The aim is a minimum direct gap of 0.595 eV for GaInSe2 (R3m), within 0.050 eV, and the number of layers needed for it is determined by calculation (PBEsol+D3(BJ), VASP). Prior to these calculations, all structures were relaxed with PBE+D3(BJ). For this question, results can be obtained at 1, 2, 3 and 4 layers only.

A first run was made at 3 layers, giving 0.777 eV.

A second run at 4 layers was needed, because the value was too high and one run alone gives no direction. It yielded 0.602 eV.

The value is accepted, since it falls within the tolerance of the target. The search ends after two runs.